For InCuO2 (P6_3/mmc), which biaxial strain in the (11-20) plane gives a density of 6.07 g/cm³ within 0.01 g/cm³? Calculations with PBE in VASP decide. Restriction: the setting is limited to -1.6, -0.8, 0, +0.8 and +1.6 %.

At 0 %, the first run gives 6.12 g/cm³.

The value is too high. Given that stretching a crystal usually lowers its density, the appropriate next setting is +0.8 %. The run with +0.8 % gives 6.07 g/cm³.

This is close enough to the target, and the search ends here after two runs.